Searching crystals of space group R3m for a chosen volume per atom

Among 13 crystals of space group R3m, we looked for a crystal whose volume per atom came to 20.812 Å³, to within 0.600 Å³, running PBE+rVV10L in VASP for one candidate at a time.

We already had the mean atomic mass for each candidate, as the table below shows.

| candidate | mean atomic mass (u) |
|---|---|
| WS2 | 82.65 |
| SnBiSbTe4 | 137.12 |
| MoSe2 | 84.63 |
| Si4Ge4PbC | 62.21 |
| SiPbP2 | 74.31 |
| Al2Ga3As5 | 63.77 |
| Zn2AsBr | 71.40 |
| GeBi2Te2Se2 | 129.10 |
| MoTeS | 85.20 |
| Ge4SnSeS4 | 61.64 |
| HfSiGe4N8 | 43.51 |
| SnPb4SeS4 | 115.47 |
| AlGaBi2 | 128.67 |

Among crystals of space group R3m, earlier results showed a higher mean atomic mass mostly going with a larger volume per atom, and that guided which candidate we picked.

The first candidate was HfSiGe4N8, and its volume per atom came out as 10.597 Å³. The value was too low. Next came MoSe2, a crystal with a higher mean atomic mass (84.63 u), and it gave 20.845 Å³. This was the crystal we wanted, so we stopped there.